This entry searches 14 films that contain gallium for one whose ionisation energy is 4.96 eV to within 0.05 eV. Candidates are calculated one after another with PBEsol, using Quantum ESPRESSO 7.5.

For each candidate the band gap is already known from earlier calculations, and these values are collected in the following table.

| candidate | crystal structure | film | band gap (eV) |
|---|---|---|---|
| Ga2In2SbAs3(11-20) | R3m | 8.5 Å | 0.919 |
| Al3Ga5In2N10(11-20) | – | 8 Å, In at the surface | 1.415 |
| Ga3In3As5P(100) | – | 12 Å, P at the surface | 0.909 |
| Ga2SbP(11-20) | P3m1 | 6.1 Å | 0.306 |
| ScGaIn2N4(11-20) | – | 7 Å, Ga at the surface | 1.379 |
| Al2GaN3(100) | Cmc2_1 | 4.7 Å | 1.825 |
| AlGaIn4N6(010) | Cm | 5.1 Å | 0.323 |
| AlGaPN(11-20) | – | 8 Å, N at the surface | 0.169 |
| Ga5In3Bi2N10(11-20) | – | 8 Å, Bi at the surface | 1.459 |
| Al3GaO6(11-20) | R-3 | 7.3 Å | 3.039 |
| Ga2AsP(11-20) | P3m1 | 3.9 Å | 1.832 |
| Ga2InAs2P(100) | I-4m2 | 8.1 Å | 0.829 |
| Ga2InSbP2(100) | I-4m2 | 8.2 Å | 0.625 |
| GaAlP2(11-20) | P3m1 | 3.8 Å | 2.022 |

For films that contain gallium, earlier calculations indicate that where the band gap is larger, the ionisation energy is mostly higher as well. This trend steers the search.

Starting with Al3GaO6(11-20), the calculation gives 7.32 eV. As the result is too high, the search moves to a smaller band gap and takes AlGaIn4N6(010) (0.323 eV), which comes out at 4.93 eV. The result lies within the allowed deviation from the target, and this crystal ends the search.